At which share of N replaced by P does the longitudinal speed of sound of WN2 (P-6m2) reach 5.9 km/s, within 0.1 km/s? This is determined by calculations with PBEsol in the unnamed plane-wave code. The available settings are limited to 0, 25, 50, 75 and 100 %.

Run 1, at 25 %: 6.8 km/s. The value is above the target. A second run at 0 % is made to find the direction and gives 7.5 km/s. A straight line through the last two runs reaches the target at about 57 %. The nearest available setting, 50 %, gives 6.7 km/s. The last two runs, joined by a straight line, put the target near 100 %. At 100 %, the nearest available setting, 5.7 km/s is obtained. Since the target falls between the values at 50 % and 100 %, a run at 75 % follows. Result: 5.9 km/s. This falls within the tolerance, so no further settings were tried.

A record of all runs, in chronological order, is given below.

| share replaced (%) | longitudinal speed of sound (km/s) |
|---|---|
| 25 | 6.8 |
| 0 | 7.5 |
| 50 | 6.7 |
| 100 | 5.7 |
| 75 | 5.9 |